# Strain along [1-100] under uniaxial stress and the volume per atom of Rh3Te8 (R-3)

This section asks one question. What strain along [1-100] under uniaxial stress gives Rh3Te8 (R-3) a volume per atom of 23.552 Å³, within 0.010 Å³? Runs with PBEsol in VASP 6.6.1 settle it. The available settings are -2.25, -1.5, -0.75 and 0 %. No others can be used.

At 0 %, the first run yields 23.802 Å³. The value so far is too high. It is known that stretching a crystal usually gives it more volume. The next run therefore used −0.75 % and gave 23.717 Å³. A straight line through the last two runs reaches the target at about −2.21 %. The nearest available setting is −2.25 %. It gives 23.554 Å³. The result lies within the tolerance. No further runs are needed.